**Finding a crystal with a given formation energy among crystals that contain niobium**

This section identifies which of 10 crystals that contain niobium has a formation energy of −0.59 eV/atom, within 0.03 eV/atom. We calculated candidates one by one with mBEEF in VASP. The mean atomic mass of each candidate is known and given in the table.

```
candidate  structure  mean atomic mass (u)
NbVMo2         F-43m                    84
TaNb4C2N3      P-6m2                    62
KNbO3            R3m                    36
HfNbWC3         P3m1                    82
HfNb5B4         P4/m                    69
NbVMo2        P4/mmm                    84
Hf2Nb4C3        C2/m                    85
TaNbWC3         P3m1                    82
NbW             Cmmm                   138
NbAu3         P4/mmm                   171
```

We guided the choice by a trend seen in earlier results for crystals that contain niobium. Those with a higher mean atomic mass mostly show a higher formation energy.

1. We began with HfNbWC3, which gives −0.47 eV/atom.
2. The value is too high. The next candidate, HfNb5B4, has a lower mean atomic mass of 69 u and gives −0.59 eV/atom.

This crystal meets the target of −0.59 eV/atom, and the search ends.